Which of 10 crystals of space group Cm has a shear modulus of 81.7 GPa, within 2.0 GPa? We calculated the shear modulus with PET-OMAD-S in UPET, one candidate at a time.

We list below the volume per atom of each candidate. The values come from earlier calculations.

| candidate | volume per atom (Å³) |
|---|---|
| Y3Al2GaIn2N8 | 11.9 |
| Al3Ga2In4Sb3As6 | 27.1 |
| Al2GaSb2P | 25.6 |
| Si2Ge2C | 16.5 |
| GaIn4BAs6 | 24.5 |
| Sn5Pb5Te4S6 | 27.9 |
| Ga3In3As2P4 | 23.6 |
| ZnCdHgTe3 | 32.1 |
| Ti2TaNbAl8 | 15.7 |
| Zn2Cd2HgSeS4 | 23.1 |

Earlier results for crystals of space group Cm show that those with a larger volume per atom mostly have a lower shear modulus. We used this to guide the choice.

1. We began with Al2GaSb2P, which gives 31.3 GPa.
2. To raise the result, we chose Y3Al2GaIn2N8, whose volume per atom is smaller (11.9 Å³). This gives 81.6 GPa.

The result is within the tolerance, so the search ends with this crystal after two runs.